Which of the 12 crystals that contain indium has a band gap of 0.47 eV, to within 0.10 eV? Calculations with PBEsol in Quantum ESPRESSO answer this, taking one candidate at a time.

The mean atomic mass of each candidate, known beforehand, is given in the table.

| candidate | structure | mean atomic mass (u) |
|---|---|---|
| GaIn2Sb2As | P3m1 | 102.97 |
| InPb2SbO6 | P4/mmm | 74.70 |
| Al2Ga2InAs5 | I-4m2 | 68.28 |
| Sc3AlIn2N6 | P31m | 39.63 |
| Ga2InN3 | P6_3mc | 49.38 |
| Al3InO6 | R3 | 29.18 |
| InAgSe2 | P4/nmm | 95.16 |
| Al5InN6 | P2/m | 27.81 |
| GaInP2 | Pmmn | 61.62 |
| ScAlIn4N6 | P3m1 | 51.27 |
| AlInSbAs | Pmm2 | 84.62 |
| MnInNiAu | P4_2/mmc | 106.36 |

Earlier results for crystals that contain indium show that those with a higher mean atomic mass mostly have a smaller band gap. This guides the choice of the next candidate.

1. Run 1: GaIn2Sb2As, 0.00 eV.
2. Since the value lies below the target, InAgSe2 is chosen for its lower mean atomic mass of 95.16 u. It yields 0.00 eV.
3. The result falls short of the target. The next candidate has a lower mean atomic mass: InPb2SbO6 (74.70 u), giving 0.48 eV.

With this result the crystal matches the target of 0.47 eV within the tolerance, and the search stops.